**Search of crystals that contain tantalum for a wanted density**

Which of these 13 crystals that contain tantalum has a density of 12.3 g/cm³, give or take 0.3 g/cm³? One candidate at a time, PET-OMAD-S calculations in UPET answer that. Already known for every crystal is the mean atomic mass, given in the table below.

| candidate | mean atomic mass (u) |
|---|---|
| Ta2AsP (Pc) | 116.9 |
| Ta2Si3Ge (Amm2) | 86.5 |
| LiTaO3 (P4/mbm) | 47.2 |
| TaNb2P3 (P-6m2) | 76.6 |
| HfTa (Cmmm) | 179.7 |
| HfTa2CN2 (P3m1) | 96.7 |
| ZrTaN2 (P-6m2) | 75.0 |
| Ta4As3P (C2) | 122.4 |
| TaWSi2C4 (P3m1) | 58.6 |
| TaNbMo2 (Cmmm) | 116.4 |
| TaVN2 (P321) | 65.0 |
| HfTa3 (Cmmm) | 180.3 |
| TaW2MoN4 (P3m1) | 87.6 |

Among crystals that contain tantalum, a higher mean atomic mass mostly goes with a higher density, at least in earlier results. That is a useful guide here.

For HfTa, the first candidate, the calculation gives 15.5 g/cm³. Since the result is above the target, I picked Ta4As3P, with a lower mean atomic mass of 122.4 u, and got 12.2 g/cm³. It falls within the tolerance, so the crystal has been found.